## Finding the right biaxial strain in the (0001) plane for a chosen strain normal to the plane in CrSe2 (P6_3/mmc)

The goal is a strain normal to the plane of -1.11 % for CrSe2 (P6_3/mmc), give or take 0.10 %. The question is what biaxial strain in the (0001) plane gets there. We use rev-vdW-DF2 calculations in VASP 6.6.1 to find out. Runs were possible at a fixed set of settings only. These were -2, -1, +1 and +2 %.

A first calculation at +1 % gives -0.54 %. It is known that a crystal that is stretched in a plane usually gets thinner across it. With the value too high, the search turns to +2 %. The result there is -1.08 %. This is close enough to the target of -1.11 %. The search stops after two runs.